Using r2SCAN+rVV10 in VASP, we searched for the biaxial strain in the (110) plane at which MgO (rock salt) has a mean nearest-neighbour distance of 2.105 Å, within 0.002 Å. Only -1, 0, +1 and +2 % are available as settings for the runs.

A first calculation at 0 % yields 2.092 Å. It is known that stretching a crystal usually moves its atoms apart. The result so far was too low, so the next setting was +1 %. This gave 2.099 Å. The linear estimate is +1.9 %. The nearest setting we can use is +2 %. It gives 2.106 Å. The target was 2.105 Å, and this result is within the tolerance. The search ended after three runs.